Finding the strain along [110] under uniaxial stress at which La3Ti2N3O4 (I-4m2) reaches a wanted density

This search targets a density of 6.385 g/cm³ (within 0.006 g/cm³) for La3Ti2N3O4 (I-4m2), varying the strain along [110] under uniaxial stress. All runs use MACE-MPA-0 in MACE 0.3.16. Runs can be performed at -2, -1, 0, +1 and +2 %, but not at any intermediate setting.

The first calculation, at 0 %, yields 6.362 g/cm³.

Given that stretching a crystal usually lowers its density, we step from a result that is too low to -1 %. There we find 6.389 g/cm³.

The result falls within the tolerance, and no further runs are needed.